Among 11 crystals that contain iodine, one with a density of states near the Fermi level of 0.33 states/eV per atom within 0.03 states/eV per atom is sought. r2SCAN+D3(BJ) calculations in GPAW 26.7.0, one candidate at a time.

The mean nearest-neighbour distance of the candidates, from earlier calculations:

| candidate | structure | mean nearest-neighbour distance (Å) |
|---|---|---|
| PbI4 | P-43m | 2.796 |
| NbAlAs2I2 | P2/m | 2.621 |
| BiI | CsCl type | 3.474 |
| MoPI | P6_3mc | 2.559 |
| TiSiP2I2 | Pm | 2.464 |
| BiI | zinc blende | 3.230 |
| HgI | rock salt | 3.220 |
| HgI | CsCl type | 3.404 |
| BiI | rock salt | 3.333 |
| HgI | zinc blende | 3.111 |
| BiI | P6_3/mmc | 3.224 |

Among crystals that contain iodine, those with a larger mean nearest-neighbour distance have mostly had a higher density of states near the Fermi level in earlier results, which guides the search.

For BiI (zinc blende), the first candidate, density of states near the Fermi level is 1.25 states/eV per atom.

The result is too high, which points to a smaller mean nearest-neighbour distance. The next candidate is therefore TiSiP2I2, with a mean nearest-neighbour distance of 2.464 Å, and it gives 0.24 states/eV per atom.

By a straight line through the last two results, the target lies near a mean nearest-neighbour distance of 2.532 Å. MoPI, at 2.559 Å, comes nearest and gives 0.31 states/eV per atom.

Close enough to 0.33 states/eV per atom, so this is the crystal sought.